The task is to find which of 11 crystals that contain antimony has a Debye temperature of 319.2 K, within 6.0 K. The Debye temperature is calculated for one candidate at a time, with MACE-MPA-0 in MACE 0.3.16.

Previous calculations provide the volume per atom of all candidates. The table below lists them.

| candidate | structure | volume per atom (Å³) |
|---|---|---|
| BiSb6As | R3m | 31.92 |
| ZnAlSbSe | R3m | 27.01 |
| TiSbTe2Se2 | Pm | 30.78 |
| Al2B3Sb5 | C2 | 22.41 |
| Na6SbPS8 | P-4 | 23.07 |
| TaFeSb | half-Heusler | 17.17 |
| AlGaInSbAs2 | C2 | 27.40 |
| Ga5SbAs2N2 | P1 | 19.15 |
| Hg3Sb2P4 | P-43m | 26.60 |
| Al4GaSb5 | R3m | 29.89 |
| AlGa2In2Sb2As3 | Cm | 28.24 |

Among crystals that contain antimony, a larger volume per atom mostly goes with a lower Debye temperature. The search uses this to pick candidates. The first run is for Ga5SbAs2N2. It gives 281.8 K. The target is higher than this. A smaller volume per atom is needed. TaFeSb, with 17.17 Å³, yields 315.3 K. This is within the tolerance. This crystal is the one sought.